## Crystals that contain silicon with a given minimum direct gap

The search seeks, among 8 crystals that contain silicon, one with a minimum direct gap of 0.47 eV to within 0.10 eV, calculating each candidate in turn with AM05 in SIESTA. The crystal structures were relaxed beforehand with PBEsol.

The candidates, with their known mean atomic mass:

```
candidate         mean atomic mass (u)
TiSiO4 (P2)                         23
Si3Ge2 (C2/m)                       46
SiGe (wurtzite)                     50
SiO2 (Pna2_1)                       20
Si2GeN4 (P2_1/m)                    26
Cd2SiSnO6 (R3)                      47
Si2GeSnO8 (Imm2)                    31
ZrHf2SiO8 (Amm2)                    50
```

Earlier results for crystals that contain silicon show that those with a higher mean atomic mass mostly have a smaller minimum direct gap, which guides the choice of candidates.

1. For Si2GeN4, the first candidate, the minimum direct gap comes out as 3.85 eV.
2. To lower the result, SiGe, with a higher mean atomic mass of 50 u, is calculated next: 0.49 eV.

This meets the target of 0.47 eV within the tolerance, so the crystal is the one looked for.